Matching a target density within a set of crystals of space group P312

The search covers 9 crystals of space group P312. Target: a density of 8.544 g/cm³, within 0.100 g/cm³. Each run is one LDA calculation in SIESTA for one candidate. The mean atomic mass is already known for each candidate. The table lists it.

```
candidate  mean atomic mass (u)
TaAl10Re                     53
V6AsN2                       45
TaMnAl10                     42
TaCrAl10                     42
InAg5BiO6                    74
InAg5PO6                     60
InAg5AsO6                    63
InAg5SbO6                    67
V6SbN2                       51
```

Earlier results for crystals of space group P312 show that a higher mean atomic mass mostly goes with a higher density. This guides the choice.

We start with TaCrAl10. The result is 4.707 g/cm³.

Since the result is too low, we choose a crystal with a higher mean atomic mass. This is InAg5BiO6, at 74 u. Its result is 8.564 g/cm³.

This is the crystal we wanted. It took two runs.